### Which pressure gives CoRh (P4/mmm) the wanted volume per atom

I looked for the pressure that brings the volume per atom of CoRh (P4/mmm) to 12.027 Å³, within 0.030 Å³, using PBE in Quantum ESPRESSO 7.5 and trying one setting after another. Bear in mind that the calculations can be set up at 0, 3, 6 and 12 GPa and at no other settings.

I started at 0 GPa and got 12.626 Å³.
The value so far was too high, and since pressure lowers the volume per atom, the next setting had to lie on the side that corrects this. I chose 3 GPa, which gave 12.456 Å³.
A linear estimate from the last two runs gives roughly 10.6 GPa, and since 12 GPa is the nearest available setting, I ran that and obtained 12.038 Å³.
Since this lies within the tolerance, the search was complete after three runs.